The question is which of 13 crystals of four elements has a band gap of 2.9 eV, within 0.1 eV. The band gap is calculated with PBEsol in Quantum ESPRESSO, one candidate at a time.

Each candidate has a known formation energy from previous calculations. The table shows these values.

\begin{tabular}{lrr}
\hline
candidate & structure & formation energy (eV/atom) \\
\hline
NaHgAs3O6 & R3 & -1.0703 \\
NaLi4ReO6 & C2 & -1.9735 \\
CrCo2Pd3O6 & C2/m & -1.0752 \\
Mg2SiGeO6 & R3 & -2.5365 \\
Na2NbMn3O8 & R-3m & -1.8953 \\
NiAg2PdSn4 & P-3m1 & -0.2196 \\
TaWMoP3 & R3 & -0.7491 \\
TiCuAgRu & P4mm & -0.1234 \\
Zn4TeSeS2 & Cm & -0.6250 \\
NbCoRhRu & Pmmm & -0.2706 \\
AlGaTlP3 & P3m1 & -0.2104 \\
GaBPN & P3m1 & -0.4889 \\
AlIn4AsP4 & Cm & -0.2599 \\
\hline
\end{tabular}

The choice of candidate relies on earlier results for crystals of four elements. In those results, the band gap is mostly smaller where the formation energy is higher.

The first crystal tried is Na2NbMn3O8, with a band gap of 0.0 eV. The value is too low. The next crystal, Mg2SiGeO6, has a lower formation energy of -2.5365 eV/atom. The result is 4.7 eV. The value is too high. The next crystal, NaLi4ReO6, has a higher formation energy of -1.9735 eV/atom. The result is 2.3 eV. Result: none found. The formation energy sought lies between -2.5365 eV/atom and -1.9735 eV/atom, judging by the search rule and the data gathered. Every candidate inside that window has already been tried. The best result belongs to NaLi4ReO6, at 2.3 eV.